Let us find, among 10 films that contain bismuth, one whose surface energy is 0.545 J/m² within 0.030 J/m². We calculate the candidates one by one with MACE-MPA-0 in MACE. Earlier calculations give the mean nearest-neighbour distance for each candidate, as listed here.

| candidate | crystal structure | film | mean nearest-neighbour distance (Å) |
|---|---|---|---|
| Bi2SeO2(101) | I4/mmm | 11.2 Å | 2.38 |
| NiBi(11-20) | NiAs type | 8.2 Å | 2.63 |
| BiSI(010) | Pnma | 4.2 Å | 2.78 |
| Ba2FeBiO6(110) | Fm-3m | 5.8 Å | 2.05 |
| AlGa2Bi3(100) | I-4m2 | 4.5 Å | 2.76 |
| SrCa2BiP(110) | P4/mmm | 9.2 Å | 2.91 |
| LuBi(001) | rock salt | 9.3 Å | 3.05 |
| MnGaFeBi(100) | Pmn2_1 | 4.1 Å | 2.53 |
| GaInBiI(10-10) | P6_3mc | 13.2 Å | 2.94 |
| InBi(001) | P4/nmm | 15.0 Å | 3.11 |

To choose the next candidate, we use a trend from earlier results for films that contain bismuth: where the mean nearest-neighbour distance is larger, the surface energy is mostly lower.

As a first try we take GaInBiI(10-10). The calculated surface energy is 0.058 J/m². This is too low, so a crystal with a smaller mean nearest-neighbour distance is chosen next: Bi2SeO2(101), with a mean nearest-neighbour distance of 2.38 Å. It gives 0.367 J/m². Using a linear estimate through the last two points, we aim for a mean nearest-neighbour distance of about 2.06 Å. That leads us to Ba2FeBiO6(110), with 2.05 Å, and the result is 0.980 J/m². The search ends without finding a suitable crystal. By our rule and the values computed so far, the mean nearest-neighbour distance should lie between 2.05 Å and 2.38 Å, yet none of the remaining candidates falls there. The closest result was for Bi2SeO2(101), which gave 0.367 J/m².